## Matching a required elastic constant C11 within a set of crystals that contain rubidium

Calculations with SevenNet-l3i5+D3(BJ) in SevenNet 0.13.0 were run on one candidate at a time to find which of 10 crystals that contain rubidium had an elastic constant C11 of 33 GPa, within 1 GPa.

For each candidate, volume per atom was available from earlier calculations and is shown here.

| candidate | volume per atom (Å³) |
|---|---|
| RbInH8N4 (P4/n) | 11.1 |
| RbTlO (P4/nmm) | 31.9 |
| RbNaI2O8 (R-3m) | 17.5 |
| RbHf2AlO6 (P4/mmm) | 14.4 |
| Rb3W2Cl9 (P6_3/mmc) | 26.7 |
| Cs3RbO2 (R-3m) | 33.8 |
| RbN3 (P4/mmm) | 19.6 |
| RbN3 (R-3m) | 23.0 |
| RbGaH8N4 (P4/n) | 10.3 |
| RbLiIBr (R3m) | 32.3 |

For crystals that contain rubidium, earlier results indicated that elastic constant C11 mostly fell as volume per atom rose, with a larger volume per atom giving a lower elastic constant C11. Candidates were chosen accordingly. Cs3RbO2 was calculated first and gave 25 GPa. Since the last result fell short of the target, RbLiIBr was tried next, as its volume per atom of 32.3 Å³ was smaller. It gave 15 GPa. With RbLiIBr, the value went the wrong way despite the rule of thumb, so volume per atom was not the only factor. The search was continued. To bring the value up toward the target, RbTlO was taken next for its smaller volume per atom of 31.9 Å³. The result was 16 GPa. The result was below the target, so the next candidate had a smaller volume per atom. This was Rb3W2Cl9 (26.7 Å³), which gave 24 GPa. A straight line through the last two results put the target at a volume per atom of about 20.9 Å³. Of the remaining candidates, RbN3 (P4/mmm) came nearest, with 19.6 Å³, and it gave 33 GPa. Its result lay close enough to the target of 33 GPa, so this was the crystal that was looked for.